## Screening crystals that contain gallium for a given transverse speed of sound

The task is to find, among 14 crystals that contain gallium, a crystal with a transverse speed of sound of 1.82 km/s, within 0.08 km/s. We calculate the transverse speed of sound for one candidate after another, with PET-OMAD-S in UPET 0.3.1.

The following table shows the mean atomic mass for all candidates, taken as known.

\begin{tabular}{lr}
\hline
candidate & mean atomic mass (u) \\
\hline
LaGa3Pt (I4mm) & 109 \\
AlGa4InN6 (P3m1) & 42 \\
Ga2InBAs4 (Pm) & 71 \\
Ga4Bi2SbP (I-42m) & 106 \\
AlGa2Cu3O6 (C2/m) & 38 \\
AlGa2N3 (I-4m2) & 35 \\
Mg4GaSb (R-3m) & 48 \\
Ga3InB2P6 (P3m1) & 44 \\
GaIn3N4 (Pm-3m) & 59 \\
Ga4SbAs2P (R3m) & 73 \\
Ga7Sb3P4 (R3) & 70 \\
Ga3As2P (P3m1) & 65 \\
Al2GaAs2P (I-4m2) & 51 \\
Ga5AsP4 (I-4m2) & 55 \\
\hline
\end{tabular}

The choice is guided by what earlier results show for crystals that contain gallium. Within this group, a higher mean atomic mass mostly comes with a lower transverse speed of sound.

Our starting candidate is Mg4GaSb. Its transverse speed of sound turns out to be 2.88 km/s. This is too high, so we turn to a crystal with a higher mean atomic mass: Ga4SbAs2P, whose mean atomic mass is 73 u. It gives 2.61 km/s. That lies above the target, so we look for a higher mean atomic mass. The choice is Ga4Bi2SbP, whose mean atomic mass is 106 u, and the result is 1.96 km/s. We are above the target, and a crystal with a higher mean atomic mass comes next: LaGa3Pt, at 109 u. Its result is 1.80 km/s. That matches the target of 1.82 km/s, so this is the crystal we wanted, and the search is complete after four runs.